Which of 9 films that contain arsenic had an ionisation energy of 5.21 eV, within 0.03 eV? The ionisation energy was calculated for one candidate at a time with LDA in CP2K. Before these calculations, the crystal structures had been relaxed with PBE. Earlier calculations had already given the band gap of each candidate, as listed below.

<table>
<tr><th>candidate</th><th>crystal structure</th><th>film</th><th>band gap (eV)</th></tr>
<tr><td>Al4GaAs5(11-20)</td><td>R3m</td><td>4.1 Å</td><td>1.85</td></tr>
<tr><td>K2NaAlAs2(010)</td><td>Ibam</td><td>7.6 Å</td><td>0.66</td></tr>
<tr><td>AlIn2AsP2(11-20)</td><td>P3m1</td><td>4.2 Å</td><td>1.89</td></tr>
<tr><td>Ga2In3As4P(100)</td><td>Imm2</td><td>8.4 Å</td><td>0.79</td></tr>
<tr><td>Ga6Sb3AsP2(10-10)</td><td>P31m</td><td>6.2 Å</td><td>0.42</td></tr>
<tr><td>Al2GaAs2N(100)</td><td>Imm2</td><td>3.8 Å</td><td>2.13</td></tr>
<tr><td>Al3Ga2As2P3(100)</td><td>Imm2</td><td>7.9 Å</td><td>1.27</td></tr>
<tr><td>Al2Ga3As5(100)</td><td>Imm2</td><td>8.1 Å</td><td>1.10</td></tr>
<tr><td>Bi4AsTe4I(010)</td><td>C2/m</td><td>8.7 Å</td><td>0.30</td></tr>
</table>

For films that contain arsenic, earlier results suggested that a larger band gap usually meant a higher ionisation energy, so the search followed that lead.

The first candidate was Al4GaAs5(11-20), with an ionisation energy of 5.63 eV. Too high, and the search moved to a smaller band gap, choosing Al2Ga3As5(100) (1.10 eV), which gave 5.19 eV. The match was close enough to 5.21 eV, and the search among the crystals ended with this one.